To find the biaxial strain in the (0001) plane at which NaN3 (R-3m) attains a density of 1.81 g/cm³, within 0.01 g/cm³, we performed a series of PBEsol calculations with VASP. Since runs are possible only at -1.6, -0.8, 0, +0.8 and +1.6 %, the answer is restricted to these values.

The search started from -1.6 %, which gives a value of 1.90 g/cm³. It is known that stretching a crystal usually lowers its density. As the current result was too high, this pointed to 0 % as the next setting, and the run there gave 1.85 g/cm³. From a linear estimate through the previous two runs, the target should lie at about +1.28 %. The closest setting that can be used is +1.6 %, and it gives 1.81 g/cm³. This is close enough to the target of 1.81 g/cm³ to fall within the tolerance, which ended the search.